This part asks at which biaxial strain in the (0001) plane the mean nearest-neighbour distance of Sn3Te2Se4 (P-3m1) comes to 2.795 Å, with a tolerance of 0.002 Å. To answer this, calculations were run with PBE+D3(BJ) in GPAW 26.7.0. No settings other than -2, -1, 0, +1 and +2 % can be used in the calculations.

The value at 0 %, the first setting tried, is 2.809 Å. At this stage the value is too high. Since stretching a crystal usually moves its atoms apart, the search moved to -2 %, and the calculation there gave 2.792 Å. With the target between the results for -2 % and 0 %, the setting -1 % is tried next. It gives 2.800 Å. The search ends without a match. The results for -2 % and -1 % bracket the target of 2.795 Å, but both are outside the tolerance, and there is no setting between them. The nearest result is 2.792 Å, from -2 %. Drawing a straight line between the two results gives an estimate of about -1.6 % for the target.